## Finding the pressure at which HfSiC2 (P6_3mc) reaches a target density

This search varies the pressure for HfSiC2 (P6_3mc) until its density comes within 0.020 g/cm³ of 7.747 g/cm³. Each run uses PET-OMAD-S in UPET. Runs are possible only at 0, 2.5, 5, 7.5 and 10 GPa.

A run at 0 GPa opens the search with 7.335 g/cm³. With the value too low, the search turns to 2.5 GPa, because pressure raises the density. The run gives 7.440 g/cm³. A straight line through the last two runs reaches the target near 9.8 GPa. The nearest available setting is 10 GPa, which gives 7.740 g/cm³. That is within the tolerance. The search ends after three runs.